Finding the biaxial strain in the (0001) plane that gives NbWS4 (P-6m2) a chosen volume per atom

For NbWS4 (P-6m2), what biaxial strain in the (0001) plane gives a volume per atom of 18.64 Å³ within 0.10 Å³? Calculations with PBE+D3(BJ), done in GPAW, will tell us. Keep in mind that the search is limited to the settings 0, +1.5, +3 and +4.5 %, because runs can only be carried out at these.

To start, we try +4.5 %, which gives 19.43 Å³. The result so far is too high. Since stretching a crystal usually gives it more volume, the next setting should lie on the side that corrects this, so we ran +1.5 %, which gave 18.47 Å³. At +1.5 % we were on one side of the target and at +4.5 % on the other. The next run, at +3 %, sits between the two and gives 18.95 Å³. Here the search stops without success. Settings +1.5 % and +3 % sit next to each other, and their results fall on either side of 18.64 Å³, but neither is close enough. The nearer one is +1.5 %, which gave 18.47 Å³. Drawing a straight line between the two results puts the target at roughly +2.0 %.

To see the runs side by side, the table below gives each of them in the order it was carried out.

| strain (%) | volume per atom (Å³) |
|---|---|
| 4.5 | 19.43 |
| 1.5 | 18.47 |
| 3 | 18.95 |